Our question: which of 13 crystals of space group P4/mmm has a formation energy of −2.9223 eV/atom, within 0.1000 eV/atom? We calculate the formation energy for one candidate at a time, with SevenNet-l3i5 in SevenNet.

From earlier calculations, we have the following values of mean nearest-neighbour distance.

<table>
<tr><th>candidate</th><th>mean nearest-neighbour distance (Å)</th></tr>
<tr><td>ZrHfCN</td><td>2.3157</td></tr>
<tr><td>LiCuCl2</td><td>2.5247</td></tr>
<tr><td>Al2CoRh</td><td>2.5218</td></tr>
<tr><td>La6SnPb</td><td>3.5595</td></tr>
<tr><td>Ba2SnPbSe6</td><td>2.8664</td></tr>
<tr><td>BaHfAl2O6</td><td>2.0066</td></tr>
<tr><td>NbAl5CuW</td><td>2.6830</td></tr>
<tr><td>Li2TaNbO6</td><td>2.1463</td></tr>
<tr><td>Ba2LuAg3O6</td><td>2.2352</td></tr>
<tr><td>Sr2Ti2O5</td><td>2.1396</td></tr>
<tr><td>ZrVN2</td><td>2.2049</td></tr>
<tr><td>NaCuO2</td><td>2.0252</td></tr>
<tr><td>YCd4PO4</td><td>2.3480</td></tr>
</table>

We can use a trend seen in crystals of space group P4/mmm. Those with a larger mean nearest-neighbour distance mostly have a higher formation energy. We start with ZrHfCN. The result is −1.4159 eV/atom. Above the target, so the next candidate should have a smaller mean nearest-neighbour distance. BaHfAl2O6, at 2.0066 Å, gives −2.8478 eV/atom. This crystal meets the target, −2.9223 eV/atom, and we stop after two runs.